# Finding the share of Pb replaced by Sn that gives PbSe (rock salt) a target density

The question is which share of Pb replaced by Sn gives PbSe (rock salt) a density of 6.5 g/cm³, within 0.1 g/cm³. Runs at several settings with PET-MAD-S 1.6 in UPET answer it. For reference, the available settings are 0, 25, 50, 75 and 100 %, and no others.

The first run, at 100 %, gives 6.0 g/cm³. Since the first run already used the outermost setting and fell short, only one side of the range is left to try. With 50 %, the value comes out at 7.0 g/cm³.

The last two points define a straight line that meets the target at about 75 %. At 75 %, the closest available setting, the value is 6.5 g/cm³. This lies within the tolerance, so the search ends after three runs.